Screening crystals that contain zinc by formation energy

Goal: among 12 crystals that contain zinc, one with a formation energy of -2.2702 eV/atom, within 0.0500 eV/atom. Candidates run one by one with PBEsol in GPAW 26.7.0. Candidates and their known mean atomic mass:

| candidate | mean atomic mass (u) |
|---|---|
| ZnO (wurtzite) | 40.69 |
| Sc4Zn4Cd2PdPt (Cm) | 80.64 |
| Zn3Ga2Pt3 (Pmm2) | 115.10 |
| Hf4ZnSn (C2/m) | 149.68 |
| MgZn3S4 (Pm) | 43.59 |
| ZnCdNCl (R3m) | 56.81 |
| ZnPt3 (Cu3Au type) | 162.66 |
| ZnHgS2 (P3m1) | 82.52 |
| Ti2ZnNiO6 (R3) | 31.58 |
| Mg3Zn3Se5S (P3m1) | 58.00 |
| Zn3BeSe4 (P-43m) | 65.13 |
| MgZn2CdO4 (I4/mmm) | 41.43 |

The choice is guided by earlier results for crystals that contain zinc: where the mean atomic mass is higher, the formation energy is mostly higher. Beginning with Mg3Zn3Se5S, the result is -0.9398 eV/atom. To bring the result down, Ti2ZnNiO6 was tried, having a lower mean atomic mass of 31.58 u. It gives -2.2780 eV/atom. This crystal meets the target of -2.2702 eV/atom within tolerance. Search ends.